For CaSn3 (Cu3Au type), the biaxial strain in the (110) plane is varied until the density is 6.16 g/cm³ within 0.02 g/cm³. Each run is a MACE-MPA-0 calculation in MACE 0.3.16. Calculations are available at -3, -1.5, 0, +1.5 and +3 % and at no other settings.

The first run, at 0 %, gives 6.05 g/cm³. Current result too low, and stretching a crystal usually lowers its density, so the search moves to −3 %. Result: 6.23 g/cm³.

Following a straight line through the last two runs, about −1.8 % should hit the target. At −1.5 %, the nearest setting available, the result is 6.15 g/cm³. The search ends with this run, as the result lies within the tolerance.